Which pressure brings the lattice parameter a of ZrCo6Si3Ge3 (P-6m2) to 4.8884 Å, within 0.0030 Å? Calculations with PBEsol, carried out in Quantum ESPRESSO 7.5, settle this. Calculations can be run only at the settings 0, 1.5, 3 and 6 GPa.

A first calculation at 0 GPa gives 4.9173 Å. The value so far is too high. It is known that pressure usually shortens the lattice parameters. The next setting is therefore 1.5 GPa, on the side this points to. It gives 4.9035 Å.

The last two runs define a straight line. It meets the target at roughly 3.1 GPa, so the next run is at 3 GPa. The value is 4.8903 Å. The result falls within the tolerance around the target. The search is complete after three runs.

The complete sequence of runs is given in the table that follows. Each row corresponds to one run, in chronological order.

| pressure (GPa) | a (Å) |
|---|---|
| 0 | 4.9173 |
| 1.5 | 4.9035 |
| 3 | 4.8903 |